Searching point defects in crystals that contain mercury for a chosen change in volume per atom

The question is which of 12 point defects in crystals that contain mercury reaches a change in volume per atom of 1.457 %, to within 0.200 %. Each candidate is calculated separately with r2SCAN, using GPAW 26.7.0.

Earlier calculations give the distance to the site's neighbours of each candidate, as listed below.

```
candidate,crystal structure,defect,mean distance to neighbours (Å)
Cd2HgTe2Se,P3m1,12.5% As,2.575
Cd2HgS3,I-4m2,"Cl-doped, cell of 30 atoms",2.787
Hg3Te2S,P3m1,"Cd-doped, cell of 24 atoms",2.801
Mg3HgSe2S2,P3m1,25% As,2.624
MgCdHg2Se4,Pmm2,"Bi-doped, cell of 32 atoms",2.813
ZnHg2Te3,Imm2,16.7% Bi,2.764
ZnCdHgS3,P3m1,25% Ag,2.462
HgCdSe2,Pmn2_1,6.25% Bi,2.810
Zn5HgTeS5,P3m1,"Cd-doped, cell of 36 atoms",2.532
K4HgP2,R-3m,"Ba-doped, cell of 28 atoms",3.675
HgPd,P4/mmm,25% Au,2.959
Cd3Hg3SeS5,P3m1,20% Bi,2.917
```

For point defects in crystals that contain mercury, earlier results give a useful rule: when the distance to the site's neighbours is larger, the change in volume per atom is mostly larger too. The choice below follows this rule.

Starting with Cd-doped Hg3Te2S, we obtain −0.159 %. This is too low, so the next candidate should have a larger distance to the site's neighbours. We take HgPd with 25% Au, whose distance to the site's neighbours is 2.959 Å. It gives 2.856 %. Linear estimate from the last two results: distance to the site's neighbours about 2.886 Å. The nearest remaining candidate, Cd3Hg3SeS5 with 20% Bi at 2.917 Å, gives 5.746 %. The result for Cd3Hg3SeS5 with 20% Bi moved away from the target, against the rule of thumb. So the distance to the site's neighbours does not decide everything. The search continues. To lower the result, we choose a smaller distance to the site's neighbours. The candidate HgCdSe2 with 6.25% Bi (2.810 Å) gives 1.494 %. The value is within the tolerance. This crystal is therefore the one sought, and the search ends after four runs.